I used PET-MAD-S 1.6 in UPET to find which of 13 crystals of space group P4/mmm reaches a maximum zone-centre phonon frequency without LO shift of 392.43 cm⁻¹. The tolerance was 20.00 cm⁻¹, and each run covered one candidate. Each candidate's bulk modulus is known from earlier calculations, as follows:

| candidate | bulk modulus (GPa) |
|---|---|
| Sc2PBr | 81.9 |
| BaSrF4 | 65.7 |
| Cs2CuBiCl6 | 30.2 |
| Al5AgWMo | 143.4 |
| Y2Sc5GaN8 | 178.6 |
| HfTeF2 | 81.5 |
| W3MoS12 | 115.8 |
| Sc2CN | 169.3 |
| NaAgICl | 30.5 |
| ScAlN2 | 216.0 |
| TaNbN2 | 268.8 |
| BaSrH4 | 30.8 |
| SrCdF4 | 90.1 |

Earlier results tell us something about crystals of space group P4/mmm. When the bulk modulus is higher, the maximum zone-centre phonon frequency without LO shift is mostly higher too. I relied on that.

NaAgICl came first. Its maximum zone-centre phonon frequency without LO shift is 189.44 cm⁻¹. Too low, so I picked SrCdF4, whose bulk modulus is higher at 90.1 GPa. Its result is 380.09 cm⁻¹. This is the one. The search among the crystals stops here.